We look for a volume per atom of 29.9 Å³, within 0.7 Å³, among 12 crystals of space group R-3m. Each candidate gets its own PBE calculation in SIESTA 5.4.2.

Already known for all candidates is the mean atomic mass, listed here:

| candidate | mean atomic mass (u) |
|---|---|
| KYS2 | 48.0 |
| CaCdI2F2 | 74.0 |
| SnPb | 163.0 |
| Li2Cd4NiPt | 89.7 |
| Zr2Hf2C3N | 73.7 |
| BaInAg2 | 117.0 |
| TiGe | 60.2 |
| AlNi | 42.8 |
| GaAlN2 | 31.2 |
| TlCuO2 | 75.0 |
| NiRu | 79.9 |
| InTlS2 | 95.8 |

Among crystals of space group R-3m, those with a higher mean atomic mass mostly have a larger volume per atom. We use this trend to choose the next candidate.

1. AlNi is calculated first and gives 12.6 Å³.
2. The result is below the target, so we pick a crystal with a higher mean atomic mass. This is BaInAg2, with 117.0 u. It yields 29.5 Å³.

This crystal is the one we were looking for. The search ends after two runs.